## Selection of a crystal with a specified Young's modulus from crystals of space group Cm

The search concerned 12 crystals of space group Cm. A Young's modulus of 75 GPa, with a tolerance of 7 GPa, was to be found, and the candidates were calculated one at a time at the SevenNet-0 level with SevenNet.

The mean nearest-neighbour distance of each candidate is known from earlier calculations and is listed below.

```
candidate    mean nearest-neighbour distance (Å)
W3Mo2C5                                    2.198
NaYSeS                                     2.829
AlGaIn2Sb4                                 2.747
AlIn3BP5                                   2.283
AlGaW2S8                                   2.326
Y3Sc2InN6                                  2.331
TaVCdO6                                    1.875
Al3InO6                                    1.833
Fe2CoPtB2                                  2.088
Hf3VO8                                     1.956
TaNb2Al7Co2                                2.664
TaNb2C3                                    2.235
```

In earlier results for crystals of space group Cm, candidates with a larger mean nearest-neighbour distance mostly showed a lower Young's modulus. The search is directed accordingly. TaVCdO6 was calculated first, yielding a Young's modulus of 104 GPa. The value exceeds the target. Accordingly, Hf3VO8, whose mean nearest-neighbour distance is larger at 1.956 Å, was calculated next and yielded 122 GPa. Against expectation, the value for Hf3VO8 lies further from the target. Evidently the mean nearest-neighbour distance does not determine the outcome alone. The search was continued. A result above the target was obtained, so Fe2CoPtB2 was selected, having a larger mean nearest-neighbour distance of 2.088 Å. The calculation gave 130 GPa. The result for Fe2CoPtB2 moved away from the target, contrary to the rule of thumb. The mean nearest-neighbour distance is therefore not the only factor, and the search was continued. Since the last result was too high, a candidate with a larger mean nearest-neighbour distance was taken. For AlIn3BP5 (2.283 Å), 70 GPa was obtained. The target of 75 GPa is thus met within the tolerance, and the search is concluded after four runs.